Crystals of space group R3m that contain tin screened by elastic constant C13

The aim is to find, among 14 crystals of space group R3m that contain tin, one with an elastic constant C13 of 34.93 GPa, within 4.00 GPa. Candidates are calculated one after another with PBEsol in VASP 6.6.1.

Previous calculations provide the formation energy for all candidates:

```
candidate    formation energy (eV/atom)
Si4SnC5                           0.043
Zn3CdSiSnO8                      -1.654
Sc2Ni2SnTe                       -0.855
Si3GeSn2N8                       -0.500
MgSnSeS                          -0.847
HfSnO3                           -2.644
Sn2Pb3Se3S2                      -0.500
PtSn3SeS7                        -0.431
Si3Sn                             0.130
Sn2AsP                            0.056
Hf2NiPtSn2                       -0.838
GeSn2N4                           0.048
GeSn3Se4                         -0.378
ZrSi3GeSnN8                      -0.707
```

In crystals of space group R3m that contain tin, as earlier results show, the elastic constant C13 mostly falls as the formation energy rises: a higher formation energy goes with a lower elastic constant C13. This guides the search. The first candidate is HfSnO3. Its elastic constant C13 comes out as 84.40 GPa. Too high. The search moves to a higher formation energy and takes Zn3CdSiSnO8 (-1.654 eV/atom). Its result is 134.38 GPa. The rule of thumb fails for Zn3CdSiSnO8, whose result moved away from the target. The formation energy is only part of the picture. The search goes on. Since the value is too high, Si3Sn is chosen next for its higher formation energy, 0.130 eV/atom. It gives 36.97 GPa. This is the crystal the search was aiming for.